### Worked exercise: setting the volume per atom of SiGe3 (P3m1) through the biaxial strain in the (0001) plane

We wanted to find the biaxial strain in the (0001) plane at which the volume per atom of SiGe3 (P3m1) came to 20.52 Å³, within 0.08 Å³, and answered this with PBE+D3(BJ) calculations in ABINIT. Calculations were limited to the settings -4.5, -3, -1.5 and 0 %.

At 0 %, the first calculation gave 22.17 Å³. The result so far was too high. Since stretching a crystal usually gives it more volume, the next run used -1.5 %, which gave 21.60 Å³. Treating the last two results as lying on a straight line gave an estimate of about -4.3 %, so the next run was made at -4.5 %, yielding 20.53 Å³. The value was within the tolerance of the target, which ended the search.